The task is to find, among 9 crystals of space group C2, a crystal whose minimum direct gap is 4.375 eV to within 0.090 eV. The minimum direct gap is computed with SCAN in GPAW, one crystal after another. The crystal structures had been relaxed with r2SCAN before these calculations.

As a guide we use the mean atomic mass, known for all candidates and listed below.

```
candidate   mean atomic mass (u)
Mg2SiSnN4                     31
Na2Al2SeS3                    34
Al2Ag2SeS3                    56
Si11Ge                        32
Ge3SnO7                       41
Ti2GeO6                       29
MgGe3O7                       32
Al2Au2SeS3                    78
Si2GeO6                       25
```

For crystals of space group C2, earlier results suggest a simple rule: a higher mean atomic mass usually means a smaller minimum direct gap. We let this rule steer the search.

Starting with Ge3SnO7, we find a minimum direct gap of 2.504 eV. With the value too low, the next choice is Si2GeO6, which has a lower mean atomic mass of 25 u and gives 5.667 eV. The value exceeds the target, so Na2Al2SeS3, with a higher mean atomic mass of 34 u, comes next and gives 4.017 eV. As the value falls short of the target, the next candidate is chosen with a lower mean atomic mass. This is Ti2GeO6 (29 u), which yields 4.398 eV. The search ends here, since this is the crystal we wanted.